## Density of C (diamond) as a function of biaxial strain in the (001) plane, and where it meets the target

We want to know at which biaxial strain in the (001) plane the density of C (diamond) comes to 3.626 g/cm³, give or take 0.007 g/cm³. The calculations were done with SCC-DFTB in DFTB+. Keep in mind that we can run it at -2.25, -1.5, -0.75 and 0 %, and at no other setting.

The first run, at 0 %, gave 3.543 g/cm³. The value so far is too low. Since stretching a crystal usually lowers its density, the next setting belongs on the side that corrects this, so I tried -0.75 %, which gives 3.587 g/cm³. A straight line through the last two runs reaches the target at about -1.41 %. The nearest setting available is -1.5 %, which gave 3.631 g/cm³. That meets the target within the tolerance, so there was no need to go further. In all, the search used three runs.